## Finding a crystal with a given shear modulus among crystals of space group R-3m

The aim was to find, among 12 crystals of space group R-3m, one whose shear modulus is 24.7 GPa to within 0.7 GPa, calculating candidates one after another with rev-vdW-DF2 in VASP. From earlier calculations, the candidates have the following values of formation energy.

```
candidate,formation energy (eV/atom)
P2Te2Se,0.09
La2GeCl2,-1.81
SnPbBr4,-1.07
MgGa2Se4,-0.77
CaCl2,-2.59
CdCl2,-1.23
MnCl2,-1.17
AlSiSe,-0.51
As2Te2Se,-0.07
SnPbI4,-0.88
NiCl2,-0.76
NiBr2,-0.60
```

In earlier results for crystals of space group R-3m, the shear modulus was mostly higher where the formation energy was higher. The search uses this as a guide.

A first calculation for CdCl2 yields a shear modulus of 10.7 GPa.

The result is under the target, so the next choice was P2Te2Se, with its higher formation energy of 0.09 eV/atom. It gives 26.9 GPa.

A linear estimate from the last two results points to a formation energy of about −0.09 eV/atom. Among those left, As2Te2Se (−0.07 eV/atom) is closest, with a result of 24.5 GPa.

The target, 24.7 GPa, is thus matched within the tolerance, and the search ends with this crystal after three runs.